The task is to find a crystal with an electron affinity of 3.78 eV, within 0.07 eV, among 11 films that contain sulfur. Calculations run one by one with PBE in CP2K. Earlier calculations give the band gap for every candidate. These values are listed here.

| candidate | crystal structure | film | band gap (eV) |
|---|---|---|---|
| Sn2Pb3S5(001) | – | 15 Å, Sn at the surface | 0.49 |
| Ba2SO(11-20) | P3m1 | 9.2 Å | 2.13 |
| SiS2(110) | – | 14 Å, S at the surface | 2.48 |
| Ge5Te3SeS(010) | Cm | 8.2 Å | 0.90 |
| CoSbS(100) | Pmn2_1 | 3.6 Å | 0.23 |
| CdHgS2(11-20) | R3m | 10.5 Å | 0.98 |
| AlCuS2(110) | I-42d | 3.8 Å | 2.71 |
| Li3PSe2S2(110) | Fmm2 | 8.7 Å | 2.21 |
| Si5S2O8(001) | – | 9 Å, S at the surface | 3.34 |
| Al2CS(11-20) | P3m1 | 6.9 Å | 1.57 |
| SnS2(110) | I-42d | 10.9 Å | 1.51 |

For films that contain sulfur, earlier results link band gap and electron affinity. A larger band gap mostly means a smaller electron affinity. The next candidate is chosen on that basis.

AlCuS2(110) is calculated first. It gives 3.14 eV. Too low. So the next pick has a smaller band gap. Li3PSe2S2(110), with 2.21 eV, gives 3.76 eV. The target was 3.78 eV. This crystal meets it. No further candidates are needed.